### Determination of the strain along [0001] under uniaxial stress at which MoN (P6_3mc) attains a target density

The aim is to find the strain along [0001] under uniaxial stress at which the density of MoN (P6_3mc) equals 9.40 g/cm³ to within 0.01 g/cm³. Calculations were performed with PET-OMAD-S in UPET. Calculations are available only at -4.5, -3, -1.5 and 0 %.

At -1.5 %, the first calculation yields 9.33 g/cm³.

Because stretching a crystal usually lowers its density and the present value is too low, setting -4.5 % was taken next. It gave 9.40 g/cm³.

The result agrees with the target of 9.40 g/cm³ within the tolerance, so no further runs were made.